Calculations with r2SCAN in VASP 6.6.1 determine at which biaxial strain in the (0001) plane the volume per atom of K3Cu3As2 (R-3m) reaches 24.9 Å³ within 0.1 Å³. The accessible settings are limited to -3, -1.5, 0, +1.5 and +3 %.

At 0 %, the first run yields 24.4 Å³. Because stretching a crystal usually gives it more volume, a value that is too low calls for +1.5 %. This gives 24.9 Å³. The result matches the target of 24.9 Å³ within tolerance, and no further runs are needed.